Picking a crystal with a given minimum direct gap from crystals of space group R-3m

Using G0W0@PBE in VASP 6.6.1, we calculate the minimum direct gap of 11 crystals of space group R-3m one by one until one comes within 0.40 eV of 12.37 eV. Before these calculations, all structures were relaxed with PBE.

We already have the mean atomic mass for each candidate, so we list it here:

| candidate | mean atomic mass (u) |
|---|---|
| Sr2SeO | 67.6 |
| InP | 72.9 |
| MgZnO2 | 30.4 |
| KBiS2 | 78.0 |
| KNaCl2 | 33.2 |
| NaScF4 | 24.0 |
| LiHF2 | 11.5 |
| Li7Ag2N3 | 25.5 |
| RbBiO2 | 81.6 |
| Cs2O | 93.9 |
| HfSnO4 | 60.2 |

For crystals of space group R-3m, earlier results suggest that the mean atomic mass and the minimum direct gap tend to move in opposite directions: a higher mean atomic mass mostly means a smaller minimum direct gap. That guides which candidate to try. The first candidate is Li7Ag2N3, and its minimum direct gap comes out as 1.52 eV. That is too low. The next candidate, LiHF2, has a lower mean atomic mass (11.5 u) and gives 12.45 eV. This is close enough to the target of 12.37 eV, so the search ends with this crystal after two runs.